Which of 13 crystals that contain carbon has a maximum zone-centre phonon frequency without LO shift of 614 cm⁻¹, within 10 cm⁻¹? To find out, we calculate the maximum zone-centre phonon frequency without LO shift for one candidate after another with SevenNet-l3i5 in SevenNet.

The mean atomic mass is already known for every candidate and is listed below.

```
candidate           mean atomic mass (u)
Hf2CO (R-3m)                        96.2
CaBe2CS (P3m1)                      20.4
NbAlMoC (P-6m2)                     57.0
Zr2TaC2N (P-3m1)                    66.9
VSiC2 (P6_3mc)                      25.8
TaGaC2 (P6_3mc)                     68.7
Ti2Ta4C3N3 (P-62m)                  74.8
NbMo3CN3 (P3m1)                     54.3
TaSi2C3 (P3m1)                      45.5
ZrSi7C8 (R3m)                       24.0
Mn3AlC (Pm-3m)                      40.8
SnC (rock salt)                     65.4
Nb8C5 (R-3m)                        61.8
```

Earlier results for crystals that contain carbon show that those with a higher mean atomic mass mostly have a lower maximum zone-centre phonon frequency without LO shift, and this guides which candidate to try next. The first candidate is CaBe2CS, and its maximum zone-centre phonon frequency without LO shift comes out as 837 cm⁻¹. Because the result is too high, we choose NbMo3CN3 next, whose mean atomic mass of 54.3 u is higher. Its value is 687 cm⁻¹. Drawing a straight line through the two latest results suggests a mean atomic mass of roughly 70.8 u. The closest remaining crystal is TaGaC2, at 68.7 u, which yields 815 cm⁻¹. With TaGaC2 the value moved the wrong way, so factors other than the mean atomic mass must play a part. The search goes on. Because the result is too high, we choose Hf2CO next, whose mean atomic mass of 96.2 u is higher. Its value is 620 cm⁻¹. With this result the search is complete, as this crystal is the one we set out to find.